## Tuning the density of Ti2CS (P6_3/mmc) through the biaxial strain in the (0001) plane

We search for the biaxial strain in the (0001) plane that gives Ti2CS (P6_3/mmc) a density of 4.70 g/cm³ within 0.01 g/cm³. The density is calculated with PW91 in VASP 6.6.1. Only the settings -2, -1, 0, +1 and +2 % are available for calculation.

Starting at 0 %, the result is 4.63 g/cm³. The last result was too low. The relevant physical fact is that stretching a crystal usually lowers its density. Accordingly, -2 % was chosen next. This run gave 4.76 g/cm³. Drawing a straight line through the last two runs gives about -1.1 %. At -1 %, the nearest available setting, the result is 4.70 g/cm³. The target is met within the tolerance. The search ends with this run.